Problem: at which strain along [110] under uniaxial stress does the volume per atom of GaSb (zinc blende) reach 30.33 Å³, within 0.02 Å³? Calculations with PBE in VASP answer this. Admissible settings: 0, +1, +2 and +3 %. No intermediate values can be computed.

The first run, at 0 %, gives 30.01 Å³. The value so far is too low. Since stretching a crystal usually gives it more volume, the next run uses +2 %. It gives 30.32 Å³. The deviation from the target 30.33 Å³ is within the tolerance. The search ends here.